To find the strain along [100] under uniaxial stress at which Sr2ZrRuO6 (C2/m) has a uniaxial stress of -2.9 GPa within 0.3 GPa, runs at several settings are calculated with PBE in SIESTA. Calculations are available only at -1.5, -0.75, +0.75 and +1.5 %.

At -0.75 %, the first calculation gives -1.4 GPa.

So far the value is too high. It is known that more stretching needs more tensile stress, and this points to -1.5 % as the next setting. The calculation there gives -2.9 GPa.

That is close enough to the target of -2.9 GPa, and the search stops here.